To find which of 8 crystals that contain silicon has an effective hole mass of 3.17 mₑ within 0.04 mₑ, I calculated the effective hole mass for one candidate at a time with PBEsol+D3 in SIESTA 5.4.2. The crystal structures were relaxed beforehand with PBEsol, not with the method used for these values. Previous calculations have already provided the band gap of all candidates, as shown here:

\begin{tabular}{lrr}
\hline
candidate & structure & band gap (eV) \\
\hline
MgZnSiO4 & I2\_12\_12\_1 & 3.44 \\
Si2GeSnO8 & Cmm2 & 2.19 \\
Si4Ge3SnC8 & R3m & 1.17 \\
SiGe2SnO8 & Immm & 1.71 \\
ZnSiO3 & Imm2 & 2.65 \\
Si6SnC7 & R3m & 0.37 \\
SiGe5N8 & R-3m & 2.07 \\
Si4GeSn3C8 & R3m & 0.80 \\
\hline
\end{tabular}

Looking at earlier results for crystals that contain silicon, the ones with a larger band gap mostly show a larger effective hole mass, so the band gap serves as a guide in the choice.

The first candidate is Si6SnC7, and its effective hole mass comes out at 0.59 mₑ.

The result is below the target, so I moved to a crystal with a larger band gap, namely ZnSiO3 (2.65 eV). That gives 0.98 mₑ.

To bring the value up, the next candidate needs a larger band gap. That is MgZnSiO4, with 3.44 eV, which gives 3.17 mₑ.

So this crystal is the one, found after three runs.